## Biaxial strain in the (0001) plane and the density of Zn6Cd2SeS7 (P3m1)

At which biaxial strain in the (0001) plane does the density of Zn6Cd2SeS7 (P3m1) equal 4.630 g/cm³, within 0.010 g/cm³? The question is answered by PBEsol calculations in Quantum ESPRESSO. No settings other than -1.6, -0.8, 0, +0.8 and +1.6 % are accessible to calculation.

The search begins at 0 %, where the result is 4.585 g/cm³.

At this stage the result was too low. It is known that stretching a crystal usually lowers its density. Accordingly, the search moved to -1.6 %, where the calculated value was 4.675 g/cm³.

The straight line through the two most recent points crosses the target at about -0.80 %. A run at -0.8 %, the nearest available setting, gives 4.626 g/cm³.

As this is within the tolerance of the target value, no further runs were made. The search required three runs.

A complete list of the runs, in the order in which they were made, is given in the table below.

| strain (%) | density (g/cm³) |
|---|---|
| 0 | 4.585 |
| -1.6 | 4.675 |
| -0.8 | 4.626 |